Our aim is to find the biaxial strain in the (010) plane at which FeCoNiPt (Pmmm) has a strain normal to the plane of -1.5 %, within 0.3 %. To this end we carry out a series of PBEsol calculations in the unnamed plane-wave code. Here the choice is limited: a run can be performed at -2.4, -1.2, +1.2 and +2.4 %, and at no other setting.

The search opens with a run at -1.2 %, which gives 1.4 %. So far the result is too high. Physics tells us that a crystal that is stretched in a plane usually gets thinner across it, and following that hint we move to +1.2 %, where the value comes out at -1.4 %. Since this is within the tolerance of the target, the search ends at this point.